Which of 10 crystals that contain tantalum has a volume per atom of 15.92 Å³, within 0.20 Å³? This is found by calculations with PBEsol in VASP, one candidate at a time. The candidates are listed below, with their known mean atomic mass.

```json
[
  {"candidate": "Ta3Nb5N8 (P3m1)", "mean atomic mass (u)": 70},
  {"candidate": "TaGaAs (C2)", "mean atomic mass (u)": 109},
  {"candidate": "HfTaNb2O8 (Pmmm)", "mean atomic mass (u)": 56},
  {"candidate": "Ta4NbVN6 (P-6)", "mean atomic mass (u)": 79},
  {"candidate": "Ti3Ta2NbC6 (P3m1)", "mean atomic mass (u)": 56},
  {"candidate": "Ta2AsP (Amm2)", "mean atomic mass (u)": 117},
  {"candidate": "Li2TaNb3In2N8 (C222)", "mean atomic mass (u)": 51},
  {"candidate": "Ta2Ga3 (P4/m)", "mean atomic mass (u)": 114},
  {"candidate": "Ta3Mo3N4 (P4mm)", "mean atomic mass (u)": 89},
  {"candidate": "TaSeN (P2_1/c)", "mean atomic mass (u)": 91}
]
```

The choice is guided by earlier results for crystals that contain tantalum. In these, a higher mean atomic mass mostly went with a larger volume per atom.

A first calculation is made for Ta2AsP. It gives 16.20 Å³. Too high a value is found. Next comes Ta2Ga3, whose mean atomic mass is lower, at 114 u. The result is 15.86 Å³. The target of 15.92 Å³ is met by this crystal. The search stops here.